The goal is to find, among 9 crystals of space group P-3m1, a crystal with a formation energy of −0.797 eV/atom. A deviation of 0.030 eV/atom is accepted. The formation energy of each candidate is computed separately with LDA in the unnamed code.

The table below lists the mean atomic mass of each candidate, which is already known.

| candidate | mean atomic mass (u) |
|---|---|
| Ru2W | 129 |
| Ta2W | 182 |
| ZnPt2Se3 | 115 |
| TiMo3C2N2 | 48 |
| WMo2 | 125 |
| CdPt2Se3 | 123 |
| HgPt2Se3 | 138 |
| WMo3N4 | 66 |
| GaInN2 | 53 |

For crystals of space group P-3m1, earlier results link the mean atomic mass and the formation energy. Where the mean atomic mass is higher, the formation energy is mostly higher. This guides the selection.

We start with ZnPt2Se3. The calculation gives −0.392 eV/atom. The result exceeds the target. So we choose WMo3N4, whose mean atomic mass is lower at 66 u. Its result is −0.777 eV/atom. The target is reached with WMo3N4, at −0.777 eV/atom. This took two runs.